# Searching crystals of two elements for a target minimum direct gap

We search 11 crystals of two elements for a minimum direct gap of 1.510 eV, within 0.200 eV, calculating one candidate at a time with evGW0@r2SCAN in VASP. A relaxation with r2SCAN+rVV10 preceded these calculations and fixed the structures.

The mean atomic mass of each candidate is already known and listed below.

```
candidate  structure  mean atomic mass (u)
CO2           rutile                    15
Se2C            Pnma                    57
BN          P6_3/mmc                    12
Se2C            Pa-3                    57
WSe2        P6_3/mmc                   114
PbO           P4/nmm                   112
Se2C          Pna2_1                    57
Te2C            Pa-3                    89
WTe2        P6_3/mmc                   146
Se2C          rutile                    57
GeC         P6_3/mmc                    42
```

Among crystals of two elements, a higher mean atomic mass has mostly gone with a smaller minimum direct gap in earlier results, and the search uses this. We begin with Se2C (rutile). Its minimum direct gap comes out as 4.456 eV. To lower the result, we choose Te2C, whose mean atomic mass of 89 u is higher. The calculation gives 2.740 eV. A straight line through the last two results puts the target at a mean atomic mass of about 112 u. Of the remaining candidates, PbO comes nearest, with 112 u, and it gives 2.677 eV. Too high. The next candidate should have a higher mean atomic mass, so we take WSe2 (114 u). Its result is 2.024 eV. The result is above the target. We turn to WTe2, whose mean atomic mass is higher at 146 u, and obtain 1.384 eV. This crystal is therefore the one sought, and the search ends after five runs.